### Control of minimum direct gap in AlAs (zinc blende) by biaxial strain in the (001) plane

The task is to find the biaxial strain in the (001) plane at which AlAs (zinc blende) has a minimum direct gap of 1.831 eV, to within 0.006 eV. Calculations with LDA (VWN), run in FLEUR, are used for this. The structures used here come from an earlier relaxation with r2SCAN. Runs can be carried out at -3, -2, -1 and 0 %, and at no other setting.

At -2 %, the starting point, the result is 1.872 eV. With the value above the target and no trend yet known, the next run is at -3 %. It yields 1.910 eV.

A straight line through the last two points puts the target near -0.9 %. We run at -1 %, the nearest available setting, and obtain 1.829 eV. This agrees with the target of 1.831 eV to within the tolerance, which ends the search after three runs.

The table below lists all runs described above, in the order in which they were made.

\begin{tabular}{lr}
\hline
strain (\%) & minimum direct gap (eV) \\
\hline
-2 & 1.872 \\
-3 & 1.910 \\
-1 & 1.829 \\
\hline
\end{tabular}